I searched 9 crystals that contain phosphorus for one with a minimum direct gap of 2.673 eV, allowing 0.060 eV either way. The minimum direct gap of each candidate came from a separate HSE06 calculation in PySCF. The structures were not relaxed with the same method. That step had been done with r2SCAN beforehand.

The mean atomic mass of every candidate was known beforehand. Here it is:

```
candidate          mean atomic mass (u)
AlP (wurtzite)                       29
GaP (zinc blende)                    50
Al2SbP (R3m)                         52
Ga4As3P (Amm2)                       67
TiPN3 (Amm2)                         24
InCdPS (R3m)                         73
InP (wurtzite)                       73
Al3AsPN (Imm2)                       33
In4As3P (Amm2)                       89
```

The choice is guided by earlier results for crystals that contain phosphorus: in those, a higher mean atomic mass mostly came with a smaller minimum direct gap.

The first candidate is In4As3P, and its minimum direct gap comes out at 0.350 eV. Too low, so the next choice is a crystal whose mean atomic mass is lower. That is AlP, at 29 u, and it comes out at 3.278 eV. This is more than the target, which points toward a higher mean atomic mass. GaP, with 50 u, gives 2.636 eV. This is close enough to the target of 2.673 eV, so the search ends here, after three runs.